Which biaxial strain in the (001) plane gives Mo5Ge3 (I4/mcm) a strain normal to the plane of -1.2 %, within 0.1 %? This is found by calculation, with PBE in the unnamed code. No setting other than -1.6, -0.8, +0.8 and +1.6 % can be run.

At +0.8 %, the first calculation gives -0.6 %. +1.6 % is tried next because the value so far is too high and a crystal that is stretched in a plane usually gets thinner across it. The result is -1.2 %. This is close enough, and the search ends.